The density of crystals of space group P-31m that contain oxygen and the search for a target value

Among 15 crystals of space group P-31m that contain oxygen, the aim was to find one with a density of 6.5 g/cm³, within 0.1 g/cm³. Each candidate was calculated separately with PBEsol in VASP 6.6.1. Before the search began, the mean atomic mass of each candidate was known. It is given below.

\begin{tabular}{lr}
\hline
candidate & mean atomic mass (u) \\
\hline
SrCaSb4O12 & 44.8 \\
CrIn2O6 & 42.0 \\
CdSb2O6 & 50.2 \\
LiGaPb2O6 & 58.7 \\
CrP2O6 & 23.3 \\
AlIn5Ag6O12 & 60.0 \\
PbAs2O6 & 50.3 \\
NiP2O6 & 24.1 \\
NiAs2O6 & 33.8 \\
GaSiO3 & 29.2 \\
PbSb2O6 & 60.7 \\
PtAs2O6 & 49.0 \\
SrBi2O6 & 66.8 \\
SrW2O6 & 61.3 \\
PdAs2O6 & 39.1 \\
\hline
\end{tabular}

The choice was guided by earlier results for crystals of space group P-31m that contain oxygen, in which a higher mean atomic mass was mostly found together with a higher density. I started with PbSb2O6, which gave 6.9 g/cm³. The value was too high. The next candidate therefore had a lower mean atomic mass: AlIn5Ag6O12, with 60.0 u, which gave 7.1 g/cm³. The result for AlIn5Ag6O12 moved away from the target, against the rule of thumb, which showed that the mean atomic mass was not all that mattered. The search continued. Because the result was too high, the search turned to a lower mean atomic mass. PbAs2O6, with a mean atomic mass of 50.3 u, gave 6.5 g/cm³. This was the crystal that was being looked for, so the search ended.